Target: electron affinity of ZrHfSnS6 (single layer) equal to 6.080 eV ± 0.010 eV, varying the biaxial strain in its plane. Method: PBEsol, run in Quantum ESPRESSO. Before the calculations reported here, each structure was relaxed using PBE. Runs can be performed at -1.2, 0, +1.2 and +2.4 %, and at no other setting.

The search begins at -1.2 %, where the value obtained is 5.886 eV. An extreme setting was used first and gave a value below the target. The search is thus confined to the settings on the opposite side, of which 0 % is taken next. It yields 5.960 eV. Assuming a straight line through the last two results, the target lies near +1.9 %. The run is made at the closest available setting, +2.4 %, and gives 6.078 eV. With this result the target of 6.080 eV is reached within the tolerance, and the search stops.

Every run from the preceding description appears in the table below, in sequence.

| strain (%) | electron affinity (eV) |
|---|---|
| -1.2 | 5.886 |
| 0 | 5.960 |
| 2.4 | 6.078 |